# Searching films that contain silicon for a wanted electron affinity

This search goes through 15 films that contain silicon to find an electron affinity of 3.389 eV, within 0.050 eV. We calculate the electron affinity with PBE in GPAW 26.7.0 for one crystal at a time.

The following table collects the band gap of the candidates, as earlier calculations give it.

```
candidate       crystal structure                              film  band gap (eV)
BeSiN2(110)                 I-42d                             8.6 Å           2.67
Si2Ge(001)                   C2/c                   6.5 Å, H-capped           1.12
SiGe4Sn(11-20)               P3m1                   6.2 Å, H-capped           1.17
SnGeSiC(11-20)                R3m                             3.8 Å           0.83
Si2GeN4(001)               P2_1/m                            13.6 Å           1.46
Si4H(111)                       –  13 Å, H-capped, H at the surface           0.98
SiGe(001)                    Pnma                   3.4 Å, H-capped           1.43
Si5Ge2C(100)                  I-4                             5.3 Å           0.62
ZnSiN2(100)                Pna2_1                            13.2 Å           2.01
SiSnC2(110)                 I-42d                             8.4 Å           0.33
SiC(110)              zinc blende                   9.2 Å, H-capped           2.09
SiGe2C3(010)                   Cm                             6.4 Å           0.28
K2SiPbTe4(010)               C2/m                             4.2 Å           1.68
Si7Se2S12(110)                  –           14 Å, Se at the surface           2.12
HfSiTe4(110)               Cmc2_1                             7.6 Å           0.44
```

Earlier results for films that contain silicon show that those with a larger band gap mostly have a smaller electron affinity, and this guides the choice of the next candidate. Starting with Si5Ge2C(100), we find an electron affinity of 4.243 eV. Since the value is too high, we choose K2SiPbTe4(010), with a larger band gap of 1.68 eV. The calculation gives 3.087 eV. Joining the last two results by a straight line, we expect the target at a band gap of about 1.40 eV. SiGe(001), at 1.43 eV, lies nearest and gives 3.409 eV. The crystal thus fulfils the condition, and the search ends after three runs.